Target for GeBi2Te4 (R-3m): a minimum direct gap of 0.53 eV, within 0.01 eV. I change the strain along [0001] under uniaxial stress and calculate each setting with LDA in FLEUR. All geometries come from an earlier relaxation with r2SCAN+rVV10. Runs are possible at -1.5, -1, -0.5 and 0 % and at no other setting.

Starting at 0 %, I get 0.60 eV. My starting point was already at the end of the range, and the result there was too high. That leaves only one direction to go, so the next run was -1 %, which gave 0.53 eV. Good enough: the result is within tolerance, and I made two runs in total.